Using LDA in SIESTA, we calculate the formation energy of 13 crystals that contain molybdenum in sequence until one reaches -0.443 eV/atom within 0.090 eV/atom. The table lists the mean nearest-neighbour distance for every candidate, taken from previous calculations.

```
candidate	structure	mean nearest-neighbour distance (Å)
TiMoS4	P-6m2	2.3952
PtMoTeSe3	P3m1	2.5784
SrMoO4	I4_1/a	1.9033
NbMo3	Immm	2.7136
Hf2Mo3N5	I4/mmm	2.1251
Al2CoMo	P4/mmm	2.4833
W3MoO12	I4mm	1.8251
ReW2MoTe8	Pm	2.7247
WMoSi4	Cmmm	2.5793
NbMo3	R-3m	2.7262
W3MoSe2S6	Imm2	2.4119
TiCoMo	Ima2	2.4501
MoSnSe4	P2/m	2.5622
```

Prior data on crystals that contain molybdenum link a larger mean nearest-neighbour distance with a higher formation energy in most cases. This relation directs the search.

The first candidate is PtMoTeSe3, with a formation energy of -0.150 eV/atom. Since the value lies above the target, we choose Al2CoMo, a crystal with a smaller mean nearest-neighbour distance (2.4833 Å). It returns -0.383 eV/atom. After two runs, this crystal is identified as the one sought.